### Dependence of the transverse speed of sound of PbS (rock salt) on share of Pb replaced by Sn

This section determines the share of Pb replaced by Sn at which the transverse speed of sound of PbS (rock salt) reaches 2.22 km/s, within 0.02 km/s, using PBEsol calculations in GPAW 26.7.0. Runs can be carried out at 0, 25, 50, 75 and 100 %, and at no other setting.

A first calculation at 100 % yields 2.47 km/s.

The value from the first run, made at the end of the available range, is too high. The search accordingly moves to the settings that remain on one side, beginning with 75 %, which gives 2.33 km/s.

Following a straight line through the two latest results leads to about 55 %. The nearest setting, 50 %, produces 2.22 km/s.

With the result inside the tolerance, the search is complete after three runs.